**Setting the lattice parameter c of Si13Ge (Cm) by varying the pressure**

Our question concerns Si13Ge (Cm): which pressure yields a lattice parameter c of 9.4407 Å within 0.0030 Å? We proceed by running PET-OMat-S calculations in UPET 0.3.1. Since calculations could be done at 0, 0.5, 1 and 1.5 GPa only, the question must be answered among these values.

The search opens with a run at 0 GPa, which gives 9.4958 Å. At present the result is too high. We know that pressure usually shortens the lattice parameters, and this points towards 1 GPa. That setting gives 9.4595 Å. Fitting a straight line to the last two runs puts the target at about 1.52 GPa. We take 1.5 GPa, as close as we can get, and find 9.4421 Å. That is close enough to 9.4407 Å, and the search stops after three runs.